The question was at which biaxial strain in the (0001) plane the minimum direct gap of Si (P6_3/mmc) would reach 1.179 eV, within 0.030 eV. Calculations with r2SCAN in VASP were used to answer it. No settings other than 0, +1, +2 and +3 % could be used for the runs.

The search began at 0 %, where the value came out at 1.379 eV. The first run used the extreme setting at one end of the available range, and its value was already too high. Only settings on one side of it could therefore bring the value down, and the next run used +1 %, which gave 1.194 eV. This result met the target of 1.179 eV within the tolerance, which ended the search after two runs.